# Target elastic constant C44 within crystals of space group I4/mcm

Sought among 10 crystals of space group I4/mcm: an elastic constant C44 of 28.64 GPa, within 1.00 GPa. Candidates are calculated one at a time with MACE-MPA-0 in MACE 0.3.16.

Below are the volumes per atom of all candidates, as calculated earlier.

| candidate | volume per atom (Å³) |
|---|---|
| Ba3AlO5 | 17.704 |
| Th2Pd | 26.519 |
| Ca3TiO5 | 13.654 |
| KInS2 | 26.797 |
| Th2AlH4 | 13.523 |
| Ba2Mg | 50.416 |
| CsInS2 | 32.077 |
| Sr3TiO5 | 15.730 |
| RbInS2 | 28.912 |
| Th2Cu | 26.055 |

Among crystals of space group I4/mcm, those with a larger volume per atom have mostly had a lower elastic constant C44 in earlier results, which guides the search.

Starting with Th2AlH4: elastic constant C44 59.40 GPa. The result is too high, which points to a larger volume per atom. The next candidate is therefore CsInS2, with a volume per atom of 32.077 Å³, and it gives 7.14 GPa. Linear estimate for volume per atom: about 24.444 Å³. Next Th2Cu, the nearest remaining at 26.055 Å³: 27.59 GPa. Since the result falls short, the next pick has a smaller volume per atom: Ba3AlO5 at 17.704 Å³, yielding 8.90 GPa. Against the rule of thumb, the result for Ba3AlO5 moved away from the target. Volume per atom alone does not decide it. Search continues. Since the target is undershot, the next candidate is Ca3TiO5, whose volume per atom is smaller at 13.654 Å³, and it returns 28.55 GPa. Match found after five runs: this crystal meets 28.64 GPa within tolerance.